**Tuning the formation energy of Pd2Si (P-62m) by share of Si replaced by Ge**

The question is which share of Si replaced by Ge gives Pd2Si (P-62m) a formation energy of -0.4734 eV/atom, within 0.0080 eV/atom. It was answered by calculations with PBE in CP2K. Bear in mind that we can only look at 0, 33.3, 66.7 and 100 %, since those are the settings for which runs can be done here.

Starting from 0 %, the first result is -0.6422 eV/atom. The first run sat at one end of the available settings and its value came out too low. That leaves only the settings on one side, so the next run uses 66.7 %, which gives -0.5246 eV/atom. From the last two runs, a linear estimate places the target at about 96 %. At 100 %, the closest available setting, the result is -0.4730 eV/atom. The run at 100 % gives -0.4730 eV/atom, which lies within tolerance of the target, so the search stops after three runs.